Calculations with PBEsol in VASP were used to determine the pressure at which BN (wurtzite) attains a maximum zone-centre phonon frequency without LO shift of 1144.9 cm⁻¹, within 1.0 cm⁻¹. Within this study, runs can be made at 0, 4, 8 and 16 GPa and at no other setting.

Starting from 0 GPa, we obtain 1116.6 cm⁻¹.
8 GPa was tried next, because the first run, made at the end of the range of settings, gave a value that was too low and left candidates on one side only. It gave 1131.3 cm⁻¹.
At 16 GPa, the setting closest to the linear estimate of 15.4 GPa, the result is 1145.6 cm⁻¹.
Since this result is within the tolerance, no further runs were needed. In total, the search took three runs.

All calculations from this search appear in the following table, in the order in which they were run.

```
pressure (GPa),"max. phonon at Γ, no LO shift (cm⁻¹)"
0,1116.6
8,1131.3
16,1145.6
```